I want the strain along [100] under uniaxial stress at which HfNiSi2 (Pmn2_1) has a volume per atom of 14.045 Å³, to within 0.006 Å³. The runs are MACE-MPA-0 calculations in MACE. Runs are possible at -1.5, -0.75, 0, +0.75 and +1.5 % only, so I have to work with those points.

Run 1, at 0 %, gives 14.027 Å³. The value so far is too low. Since stretching a crystal usually gives it more volume, I moved to +0.75 %, which gives 14.057 Å³. I end the search without a match. 14.045 Å³ lies between the results for 0 % and +0.75 %, which are neighbours, yet both miss by more than the tolerance. +0.75 % comes nearest with 14.057 Å³. Interpolating linearly between them, I would expect 14.045 Å³ at about +0.45 %.